Search among crystals that contain cadmium for a crystal with a given effective electron mass

To find an effective electron mass of 0.19 mₑ within 0.01 mₑ among 10 crystals that contain cadmium, candidates are calculated one at a time with r2SCAN in VASP 6.6.1. The structures had been relaxed with PBE before these calculations.

From earlier calculations, the candidates have the following band gaps.

| candidate | band gap (eV) |
|---|---|
| Mn3CdSe4 (P3m1) | 0.85 |
| Mg3Cd3SeS5 (P3m1) | 2.11 |
| Mg6ZnCdO8 (C2/m) | 3.21 |
| MgCd4O5 (R3m) | 0.32 |
| ZnIn4CdO8 (F-43m) | 1.50 |
| Cd7Se2S5 (R3m) | 1.00 |
| Zn4CdS5 (R3m) | 2.01 |
| K3Cd2Cl7 (I4/mmm) | 3.12 |
| Zn3CdO4 (Cm) | 0.72 |
| CdNiSi2O6 (C2/c) | 2.68 |

Among crystals that contain cadmium, a larger band gap has mostly gone with a larger effective electron mass in earlier results. The choice is guided by this. The search begins with Mg6ZnCdO8, with an effective electron mass of 0.37 mₑ. Since the result is too high, we turn to a smaller band gap and take Zn4CdS5 (2.01 eV). It gives 0.19 mₑ. It is thus the crystal sought, identified after two runs.